Find the strain along [001] under uniaxial stress that brings the uniaxial stress of Ta2O5 (Pmmn) to −10.55 GPa within 0.80 GPa. Calculations use PBEsol in VASP. We may carry out runs at -1.5, -0.75, +0.75 and +1.5 % and at no intermediate or additional settings.

Run 1 at +1.5 %: 4.74 GPa. At present the value is too high. It is known that more stretching needs more tensile stress, so the search moves to −0.75 %. This gives −5.21 GPa. A straight line through the last two runs reaches the target at about −1.96 %. The nearest available setting is −1.5 %, which gives −10.82 GPa. The result agrees with the target of −10.55 GPa within the tolerance, so no further runs are needed.